We have 15 crystals of space group I-42m. We want one with a maximum zone-centre phonon frequency without LO shift of 270.30 cm⁻¹, give or take 10.00 cm⁻¹. Each candidate is calculated in turn with PET-OMAD-S in UPET.

The bulk modulus of every candidate is known from earlier calculations. Here they are.

```json
[
  {"candidate": "AlCd2AgSe4", "bulk modulus (GPa)": 54.1},
  {"candidate": "GaCd2AgSe4", "bulk modulus (GPa)": 53.3},
  {"candidate": "InCd2AgSe4", "bulk modulus (GPa)": 51.2},
  {"candidate": "Cu3PS4", "bulk modulus (GPa)": 93.1},
  {"candidate": "TlCd2AgSe4", "bulk modulus (GPa)": 49.2},
  {"candidate": "Al4AsP3", "bulk modulus (GPa)": 78.5},
  {"candidate": "In4BiP3", "bulk modulus (GPa)": 52.9},
  {"candidate": "HfCu4S4", "bulk modulus (GPa)": 84.8},
  {"candidate": "TiZnCu2S4", "bulk modulus (GPa)": 86.2},
  {"candidate": "Ga4SbPN2", "bulk modulus (GPa)": 98.3},
  {"candidate": "ZnCu2GeTe4", "bulk modulus (GPa)": 54.0},
  {"candidate": "In4SbP3", "bulk modulus (GPa)": 57.1},
  {"candidate": "ZnTl2GeSe4", "bulk modulus (GPa)": 31.1},
  {"candidate": "Ag3AsS4", "bulk modulus (GPa)": 61.6},
  {"candidate": "Cs3TaO8", "bulk modulus (GPa)": 30.0}
]
```

Among crystals of space group I-42m, a higher bulk modulus mostly goes with a higher maximum zone-centre phonon frequency without LO shift. Earlier results show this. It guides which candidate to try next.

We calculate HfCu4S4 first. Its maximum zone-centre phonon frequency without LO shift is 421.70 cm⁻¹. The result is too high. Ag3AsS4 has a lower bulk modulus, namely 61.6 GPa. It comes out at 347.89 cm⁻¹. The linear estimate from the last two results is a bulk modulus of about 37.2 GPa. Among the remaining candidates, ZnTl2GeSe4 is nearest, with 31.1 GPa. The result is 270.59 cm⁻¹. This crystal is the one sought. The search took three runs.